This search covers 9 crystals of space group P-43m. The aim is a density of states near the Fermi level of 1.173 states/eV per atom, within 0.040 states/eV per atom, calculated with LDA in Quantum ESPRESSO 7.5, one crystal after another.

The volumes per atom of the candidates come from earlier calculations and are listed below.

```
candidate,volume per atom (Å³)
Mn4N,9.85
Ga4C,15.07
Ti3TaC4,12.79
Al3SbN4,12.00
TiAl3N4,10.60
Al3AsN4,11.36
Si7C,16.79
Ti3NbC4,12.80
GaIn3Bi4,35.09
```

Among crystals of space group P-43m, a larger volume per atom mostly goes with a lower density of states near the Fermi level, according to earlier results. The search uses this to pick candidates.

Starting candidate Al3SbN4. Result: 0.336 states/eV per atom. We need a higher value and turn to Mn4N, with a smaller volume per atom of 9.85 Å³. It returns 1.249 states/eV per atom. We fit a straight line to the last two results and find a volume per atom of about 10.03 Å³. Among the rest, TiAl3N4 (10.60 Å³) is nearest. It gives 0.474 states/eV per atom. The search ends with no match after three runs. Judging by the results and the guiding rule, the wanted volume per atom lies between 9.85 Å³ and 10.60 Å³, but the untried candidates offer nothing there. The best result remains 1.249 states/eV per atom for Mn4N.